## TaBiO4 (Cmc2_1) and strain along [100] under uniaxial stress: a step-by-step search for a wanted effective hole mass

In this example we want to find the strain along [100] under uniaxial stress at which the effective hole mass of TaBiO4 (Cmc2_1) comes to 1.408 mₑ, within 0.004 mₑ. We answer this with calculations using PBE in CP2K. Only -0.75, 0, +0.75 and +1.5 % are available as settings for the runs, and any answer must be chosen from among them.

Our first calculation, at +1.5 %, yields 1.333 mₑ. Since the first run sat at the edge of the available settings and its value was too low, all remaining candidates lie on one side. Of these, 0 % comes next, and it gives 1.397 mₑ. That step helped, though not enough. Going further, to -0.75 %, we get 1.415 mₑ. The target 1.408 mₑ lies between the results for -0.75 % and 0 %, which are neighbouring settings, yet neither result falls within the tolerance. The closer of the two is -0.75 %, with 1.415 mₑ. A straight line between the two results would reach the target at about -0.46 %.